Mean nearest-neighbour distance of Ni2SiGe (Pmc2_1) as a function of biaxial strain in the (001) plane

At which biaxial strain in the (001) plane does the mean nearest-neighbour distance of Ni2SiGe (Pmc2_1) reach 2.320 Å, to within 0.001 Å? Calculations with MACE-MPA-0 in MACE answer this. Calculations are limited to -1.2, 0, +1.2 and +2.4 %.

The search begins at +2.4 %, which gives 2.327 Å. 0 % is tried next because the value so far is too high and stretching a crystal usually moves its atoms apart. The result is 2.315 Å.

Drawing a straight line through the last two results puts the target near +1.0 %. At +1.2 %, the nearest available, the value is 2.320 Å. This lies close enough to the target of 2.320 Å, and the search stops after three runs.